I used PET-OMat-S in UPET to find which of 13 crystals of space group Cm that contain arsenic reaches a density of 3.813 g/cm³. The tolerance was 0.090 g/cm³, and each run covered one candidate.

Each candidate's mean atomic mass is already available. I list them below.

\begin{tabular}{lr}
\hline
candidate & mean atomic mass (u) \\
\hline
Al5GaAs6 & 54.5 \\
AlB3As2P2 & 33.9 \\
Al5InAs3P3 & 47.3 \\
GaInSbAs & 95.3 \\
Mg4In8SbAs3 & 85.1 \\
AlGaIn4Sb4As2 & 99.4 \\
Ag2As2Te2SeS3 & 79.6 \\
Al2GaBSb2As2 & 66.0 \\
NbWAs2P2 & 81.4 \\
BiAsSe4 & 100.0 \\
Al3GaIn2SbAs5 & 73.1 \\
Al2Ga2As3P & 56.1 \\
In5As2P3 & 81.7 \\
\hline
\end{tabular}

For crystals of space group Cm that contain arsenic, earlier results link the two properties. Those with a higher mean atomic mass mostly have a higher density. I picked candidates on that basis. The first candidate is Ag2As2Te2SeS3. Its density comes out as 4.679 g/cm³. The result is above the target. I moved to a crystal with a lower mean atomic mass, Al2GaBSb2As2 with 66.0 u. It comes out at 4.605 g/cm³. The value is too high. Next came Al5GaAs6, with a lower mean atomic mass of 54.5 u. That gives 3.838 g/cm³. So this is the crystal that meets 3.813 g/cm³.